The question here is at which pressure the volume per atom of TaAlGe2O6 (P4/mmm) reaches 10.88 Å³, within 0.05 Å³, and we answer it with PBEsol calculations in VASP 6.6.1. Keep in mind, though, that runs are possible at 0, 5, 10 and 20 GPa and nowhere in between.

The first run is at 0 GPa, and it comes out at 11.42 Å³.

The value so far is too high, and since pressure lowers the volume per atom, the next setting to try is 10 GPa, which gives 10.91 Å³.

That meets the target. At 10 GPa we have 10.91 Å³, and it took two runs to get there.